The effective hole mass of crystals of three elements and the search for a target value

Among 12 crystals of three elements, we search for one with an effective hole mass of 0.66 mₑ within 0.04 mₑ, calculating each candidate separately with r2SCAN in GPAW. The table below lists the minimum direct gap of every candidate, taken from earlier calculations.

```
candidate	structure	minimum direct gap (eV)
Al6As5P	Pm	1.79
CaSnN2	R-3m	1.39
YScO3	P3m1	4.52
Na2AgI3	P-3m1	3.14
Na3VSe4	I-43m	0.88
RbKTe3	Cmc2_1	0.88
ZnBe2F6	C222	6.71
TaCuN2	R-3m	1.00
GaAlSb2	R3m	0.71
GaAl3As4	Cm	1.49
MgAl2Se4	spinel	2.26
CsKI2	P-3m1	4.40
```

The choice was guided by earlier results for crystals of three elements, among which those with a larger minimum direct gap mostly also have a larger effective hole mass. We start with GaAl3As4, which gives an effective hole mass of 0.27 mₑ. Too low, so a crystal with a larger minimum direct gap is tried: MgAl2Se4, at 2.26 eV, which gives 0.64 mₑ. This is within the tolerance, and the search ended after two runs with this crystal.